Which of 13 crystals that contain lead has a bulk modulus of 39.39 GPa, to within 1.00 GPa? To answer this, the bulk modulus is calculated for individual candidates in turn, using PET-OMAD-S in UPET.

Values of the volume per atom from earlier calculations are available for all candidates and are tabulated below.

```
candidate   structure  volume per atom (Å³)
Si2Ge4SnPb       P3m1                  25.5
CaPb           P4/mmm                  28.6
GeSn2Pb            Pm                  33.2
Cu2HgPbTe4      I-42m                  30.4
Hg4PbSe2S3       I4mm                  22.5
La3PbTe4        Pm-3m                  32.9
Pb6TeSe2S3       C2/m                  27.9
Cd2SnPbS4        Cmmm                  22.1
Ge2SnPb2          R3m                  32.2
Si3Ge5SnPb         Cm                  24.3
Ge6SnPb5        P-4m2                  31.1
Ni3Pb2O2         R-3m                  15.5
Ag3Pb3AsP2        P-6                  21.2
```

Within crystals that contain lead, earlier results show a lower bulk modulus for most of those with a larger volume per atom. This serves as a guide in choosing among the candidates.

For Hg4PbSe2S3, the first candidate, the calculated bulk modulus is 62.04 GPa.

Since the result exceeds the target, the next candidate should have a larger volume per atom. This is Ge2SnPb2 (32.2 Å³), which gives 39.05 GPa.

This crystal meets the target of 39.39 GPa within the tolerance and is the one sought.